### Lattice parameter a of Co3RuSi8 (Cmmm) as a function of pressure

At what pressure does the lattice parameter a of Co3RuSi8 (Cmmm) come to 7.5891 Å, to within 0.0090 Å? I looked for it with PET-OMat-S, run in UPET. Any run would have to use one of 0, 4, 8 and 12 GPa.

I started at 4 GPa. That gives 7.6642 Å. The current value is too high. The relevant fact here is that pressure usually shortens the lattice parameters. Following it, the next setting is 8 GPa. That run gives 7.5905 Å. This is close enough to 7.5891 Å. The search ends after two runs.